Determination of the biaxial strain in the (001) plane that yields a target volume per atom in KNiF3 (cubic perovskite)

For KNiF3 (cubic perovskite), the biaxial strain in the (001) plane is sought that yields a volume per atom of 13.64 Å³, with a tolerance of 0.05 Å³. Answers are obtained from SevenNet-l3i5 calculations carried out with SevenNet. The available runs are restricted to settings of -3, -1.5, 0, +1.5 and +3 %.

The first run, at 0 %, gives 13.53 Å³. The value obtained so far is too low. Since stretching a crystal usually gives it more volume, the next run used +1.5 %, which gave 13.80 Å³. With the target of 13.64 Å³ falling between the results for 0 % and +1.5 %, and no further setting available between them, the search ends without a result inside the tolerance. The nearest value, 13.53 Å³, is obtained for 0 %. By linear interpolation, the target would correspond to approximately +0.6 %.